The task is to find the biaxial strain in the (001) plane at which Y2CdS4 (spinel) has a mean nearest-neighbour distance of 2.608 Å, within 0.002 Å. Calculations with PBEsol, run in VASP, provide the answer. The available runs cover -3, -1.5, 0, +1.5 and +3 % and nothing in between.

At 0 %, the first calculation yields 2.590 Å. The value so far is too low. Since stretching a crystal usually moves its atoms apart, the next setting to try is +1.5 %, which gives 2.599 Å. A linear estimate from the last two results points to about +3.0 %. We run the nearest available setting, +3 %, and get 2.609 Å. The value meets the target of 2.608 Å within the tolerance. The search is complete after three runs.

All of the runs discussed above are gathered here in the order they were performed.

```
strain (%)  mean nearest-neighbour distance (Å)
0                                         2.590
1.5                                       2.599
3                                         2.609
```